We look for a crystal with a net spin moment per atom of 0.183 μB, allowing 0.040 μB, among 12 crystals that contain manganese. One candidate at a time is calculated with PBE+U in VASP 6.6.1.

For each candidate, the volume per atom is already known from previous calculations:

```
candidate    structure  volume per atom (Å³)
Rb4MnCu3F12       Amm2                 14.71
MnZn3InO6           Cm                 12.39
Mn5MoO8             C2                 12.58
Mn3AgF7           Imma                 14.26
Li2TiMnF8          I-4                 10.75
NaMn4AgO8           Pc                 12.94
LaMnBO5           P3_1                 12.49
RbMnZnF6          Imma                 16.18
CsMnPO4           Pnma                 18.88
Sr3Mn2SbO8        Pmm2                 13.63
Mn3FeSiO7         P6_3                 11.68
Mn3CoCu2O8        P2/c                 10.76
```

Earlier data on crystals that contain manganese show a tendency that helps here. Those with a larger volume per atom mostly have a smaller net spin moment per atom, and the next candidate is chosen accordingly.

The search starts with CsMnPO4, which gives 0.000 μB. The value is too low. A smaller volume per atom should help, so RbMnZnF6 (16.18 Å³) is next. Its result is 0.000 μB. That is too low, so the next candidate has a smaller volume per atom: Rb4MnCu3F12, with 14.71 Å³. It gives 0.181 μB. The search ends with this crystal, after three runs.